Which of 13 films that contain tungsten has a surface energy of 4.190 J/m², to within 0.100 J/m²? The surface energy is calculated with PET-OMat-S in UPET, one candidate at a time. The mean nearest-neighbour distance of every candidate is already known from earlier calculations. The values are these.

| candidate | crystal structure | film | mean nearest-neighbour distance (Å) |
|---|---|---|---|
| WMoSi4(100) | Cmmm | 6.7 Å | 2.5620 |
| VWSi2Ge2(010) | Cmmm | 12.0 Å | 2.5718 |
| NbWMo(010) | Fmm2 | 9.1 Å | 2.7139 |
| W4Mo(100) | C2/m | 12.9 Å | 2.6476 |
| TaWN2(11-20) | P3m1 | 9.1 Å | 2.0112 |
| WP2(010) | C2/m | 6.3 Å | 2.3738 |
| GaW4S8(001) | F-43m | 14.7 Å | 2.3399 |
| W2Si3Ge(010) | Amm2 | 9.2 Å | 2.5554 |
| HfNbW2C3(11-20) | R3m | 6.3 Å | 2.0839 |
| Ta2WSi6(001) | C222 | 13.0 Å | 2.5545 |
| TiNi4W(100) | C2/m | 11.7 Å | 2.5264 |
| TaWMoP3(11-20) | P3m1 | 9.7 Å | 2.4428 |
| NbW2(001) | I4/mmm | 19.4 Å | 2.7364 |

Earlier results for films that contain tungsten show that those with a larger mean nearest-neighbour distance mostly have a higher surface energy. This guides the choice here, though the rule is drawn from films that contain tungsten only. First candidate: Ta2WSi6(001). It gives 1.906 J/m². The result falls short. Choosing a larger mean nearest-neighbour distance leads to NbW2(001) (2.7364 Å), which gives 4.169 J/m². This is the crystal in question, and the search ends.